### Search among crystals that contain indium for a given mean nearest-neighbour distance

The question here is which of 10 crystals that contain indium has a mean nearest-neighbour distance of 2.0395 Å, within 0.0300 Å. I calculated the mean nearest-neighbour distance for one candidate at a time with r2SCAN in the unnamed code.

The candidates and their known mean atomic masses are as follows.

\begin{tabular}{lr}
\hline
candidate & mean atomic mass (u) \\
\hline
In5AsP3N (Imm2) & 75.60 \\
Al2InBN4 (P-42m) & 29.45 \\
In2S3 (R-3c) & 65.16 \\
SrMg2InGe (I4mm) & 64.74 \\
Al2InAs2P (I-4m2) & 58.27 \\
Al3InBAs5 (R3m) & 58.12 \\
TaInO4 (P2/c) & 59.96 \\
ScGaIn2O6 (P-6m2) & 44.03 \\
In4Ag3Sb (Pm) & 113.08 \\
AlGa2InAs4 (P-42m) & 72.62 \\
\hline
\end{tabular}

In earlier results for crystals that contain indium, those with a higher mean atomic mass mostly had a larger mean nearest-neighbour distance. I relied on this when choosing the next candidate.

1. A first calculation for In4Ag3Sb gave 2.8192 Å.
2. The value was too high. In2S3 has a lower mean atomic mass (65.16 u) and gave 2.5691 Å.
3. With the result too high, a lower mean atomic mass was called for, and Al2InBN4 (29.45 u) came next, giving 1.7771 Å.
4. I estimated the required mean atomic mass at about 41.28 u with a straight line through the last two points. ScGaIn2O6, at 44.03 u, was the closest match left and gave 2.0324 Å.

The calculation for ScGaIn2O6 gave 2.0324 Å, which meets the target of 2.0395 Å.